Finding the biaxial strain in the (0001) plane at which TaWSe4 (P-6m2) reaches a set volume per atom

This search concerns TaWSe4 (P-6m2): which biaxial strain in the (0001) plane gives a volume per atom of 20.64 Å³, within 0.03 Å³? Each run is a PBE+D3(BJ) calculation in GPAW 26.7.0. We can only run the calculations at 0, +0.5, +1 and +1.5 %.

We start at 0 % and get 20.42 Å³. Because stretching a crystal usually gives it more volume and the current value is too low, the next setting to try is +0.5 %. This yields 20.56 Å³.

The linear estimate from the last two runs puts the target near +0.79 %. We run at +1 %, the closest setting available, and get 20.70 Å³. Between the neighbouring settings +0.5 % and +1 % lies the target of 20.64 Å³, and neither result is within the tolerance. The nearest is +1 %, at 20.70 Å³. Linear interpolation between the two results places the target at roughly +0.79 %.